## Screening crystals of space group P4/mmm that contain oxygen for a set volume per atom

Here we ask which of 11 crystals of space group P4/mmm that contain oxygen comes within 0.100 Å³ of a volume per atom of 13.516 Å³. Calculations with WC in SIESTA 5.4.2 are run for one candidate after another.

Here is the mean atomic mass of each candidate, known before the search begins.

```
candidate  mean atomic mass (u)
Ba2TiPbO6                 62.57
ScTaPb2O6                 73.63
NaSn2BiO6                 56.54
YTaPb2O6                  78.03
ZrTiPb2O6                 64.95
Ba2NbFeO6                 51.94
CaCuO2                    33.91
LaTaPb2O6                 83.03
La2HgGeO6                 64.70
TiNbPb2O6                 65.12
Ba2ZrPbO6                 66.91
```

For crystals of space group P4/mmm that contain oxygen, earlier results point to a simple trend: the mean atomic mass and the volume per atom tend to rise together, so a higher mean atomic mass mostly means a larger volume per atom. That trend guides our choice.

Starting with La2HgGeO6, we find a volume per atom of 13.644 Å³. That is too high, so next we take a crystal with a lower mean atomic mass: NaSn2BiO6, whose mean atomic mass is 56.54 u. It gives 13.534 Å³. So this crystal is the one we were searching for, and we can stop here.